Search for the strain along [010] under uniaxial stress that brings the transverse strain of PH20C20S12O4F6 (P-1) to -0.4 %, within 0.1 %, using r2SCAN+D3(BJ) calculations in the unnamed plane-wave code. Calculations are limited to the settings -1.5, -0.75, +0.75 and +1.5 %.

The first calculation, at +0.75 %, comes out at -0.1 %. As the value is too high and a crystal that is stretched in one direction usually shrinks across it, the search moves to +1.5 %. This gives -0.4 %. Inside the tolerance, so search finished. Total: two runs.